Goal of this search: a band gap of 4.48 eV for SiGeO4 (Cmmm), with a tolerance of 0.03 eV. The setting varied is strain along [001] under uniaxial stress. Calculations use HSE06@PBE in GPAW. All structures come from an earlier relaxation with PBE. Each run must use one of the listed settings. These are -1.5, 0, +1.5 and +3 %.

We start at 0 %. The result is 4.63 eV. The result is too high. One run says nothing about direction. So -1.5 % is tried. The result is 4.80 eV. The linear estimate from the last two runs is +1.3 %. Nearest to that is +1.5 %, which gives 4.46 eV. At +1.5 %, the result of 4.46 eV meets the target. In total, three runs were made.